Target: a mean nearest-neighbour distance of 2.7055 Å for ThAl2Au2 (P4/nmm), within 0.0020 Å. The setting varied is biaxial strain in the (110) plane, and the mean nearest-neighbour distance is calculated with PET-OMat-S using UPET 0.3.1. Runs are available only at -1.5, -0.75, 0, +0.75 and +1.5 %.

A first calculation at +1.5 % returns 2.7165 Å.

So far the value is too high, and stretching a crystal usually moves its atoms apart. On that basis +0.75 % is next. Outcome: 2.7109 Å.

A straight line through the last two runs reaches the target at about +0.03 %. The nearest available setting is 0 %, which gives 2.7066 Å.

Since this is within tolerance, the search ends after three runs.